Candidates from crystals of space group Pm for a given minimum direct gap

Target: a minimum direct gap of 0.981 eV, within 0.040 eV, for one of 10 crystals of space group Pm. Calculations are done one at a time with LDA in VASP.

Listed here: volume per atom for every candidate, taken from earlier calculations.

```
candidate,volume per atom (Å³)
Al2GaInP4,21.095
MgZn3Se3S,21.763
Sn4TeSeS2,25.721
AlGaSbP,23.726
YAlGa2N4,12.307
Sn2SeS3,22.570
B2AsP,12.361
YAlGa2As4,24.637
AlIn7As2P6,24.791
YAlGa2P4,22.111
```

Earlier results for crystals of space group Pm show that those with a larger volume per atom mostly have a smaller minimum direct gap. This guides the choice.

1. Beginning with YAlGa2P4 gives 1.125 eV.
2. Since the value is too high, a crystal with a larger volume per atom is chosen next. This is AlGaSbP, with 23.726 Å³, and it gives 0.419 eV.
3. The last two results, joined by a straight line, point to a volume per atom of about 22.440 Å³. Taking Sn2SeS3, at 22.570 Å³, gives 0.984 eV.

Match found. The search ends with this crystal.